## Looking for a target Debye temperature among crystals of space group Cm that contain carbon

Goal: among 14 crystals of space group Cm that contain carbon, find one whose Debye temperature is 380.49 K, allowing 20.00 K either way. We run PET-MAD-S 1.6 in UPET for one candidate at a time.

For each candidate, the volume per atom is already known from earlier calculations:

| candidate | volume per atom (Å³) |
|---|---|
| Ag3TeC3S2N3 | 25.0 |
| Ta4VCN4 | 10.5 |
| HfTa2Nb3C6 | 11.4 |
| ZrHf5CN5 | 11.9 |
| Si3Ge2SnC2 | 16.5 |
| TaW3C2N2 | 10.5 |
| HfTi5C3N3 | 10.2 |
| Ti4TaW3C4 | 12.7 |
| Si5Ge3PbC3 | 16.6 |
| Si5PbC6 | 11.5 |
| Si7C5 | 12.0 |
| Si4Ge4PbC | 20.2 |
| Si7GeSn3C3 | 18.1 |
| ZrHfSi2C4 | 12.7 |

Among crystals of space group Cm that contain carbon, a larger volume per atom has mostly gone together with a lower Debye temperature in earlier results, which helps guide the choice here.

First up is ZrHfSi2C4, with a Debye temperature of 449.65 K. To bring the value down, we choose a crystal with a larger volume per atom, namely Si3Ge2SnC2 (16.5 Å³). The result is 484.91 K. For Si3Ge2SnC2, the value went the wrong way despite the rule of thumb. Clearly the volume per atom does not tell the whole story, but we keep going. To bring the value down, we choose a crystal with a larger volume per atom, namely Si7GeSn3C3 (18.1 Å³). The result is 429.98 K. Drawing a straight line through the last two points, the target should be near a volume per atom of 19.5 Å³. We take Si4Ge4PbC (20.2 Å³), the nearest one left, and get 371.57 K. So this crystal matches within the tolerance, and the search stops here.